Among 12 crystals of space group Cmmm, we search for one with a phonon-limited resistivity at 300 K of 2.9 μΩ cm within 0.5 μΩ cm, calculating each candidate separately with PBEsol in the unnamed code.

Values of Fermi velocity from earlier calculations are collected for all candidates in the following table.

\begin{tabular}{lr}
\hline
candidate & mean Fermi velocity (×10⁵ m/s) \\
\hline
NiCu3 & 4.57 \\
NbCo2Mo & 4.15 \\
AgAu3 & 11.60 \\
TiW3 & 4.74 \\
TiAl3 & 4.46 \\
TaCo2Mo & 4.01 \\
Cu3Ag & 9.84 \\
NbMo3 & 7.16 \\
VW & 5.08 \\
Al3Ag & 10.57 \\
CuPt3 & 5.04 \\
CuRuMo2 & 4.69 \\
\hline
\end{tabular}

The next candidate was chosen using a trend from earlier results for crystals of space group Cmmm: a higher Fermi velocity mostly goes with a lower phonon-limited resistivity at 300 K.

Starting with CuRuMo2, the calculated phonon-limited resistivity at 300 K is 15.5 μΩ cm.

The value lies above the target. The next candidate, AgAu3, has a higher Fermi velocity of 11.60 ×10⁵ m/s and gives 2.6 μΩ cm.

This crystal meets the target within the tolerance, which ended the search after two runs.